Calculations with PET-OMAD-S, run in UPET, are used to find the biaxial strain in the (001) plane at which WSiGe (Pm) has a volume per atom of 13.785 Å³ to within 0.040 Å³. Only the following settings can be calculated: -2, -1, 0, +1 and +2 %.

The search starts at 0 %, which gives 14.143 Å³. So far the value is too high. It is known that stretching a crystal usually gives it more volume. Accordingly, -2 % is tried next and gives 13.710 Å³. With the target bracketed by -2 % and 0 %, the next run is at -1 %, which gives 13.922 Å³. No available setting gives 13.785 Å³ within the tolerance. The neighbouring settings -2 % and -1 % bracket it, and -2 % is the closer, with 13.710 Å³. On a straight line between them, the target is reached at about -1.6 %.

Each run mentioned above appears in the following table, earliest first.

| strain (%) | volume per atom (Å³) |
|---|---|
| 0 | 14.143 |
| -2 | 13.710 |
| -1 | 13.922 |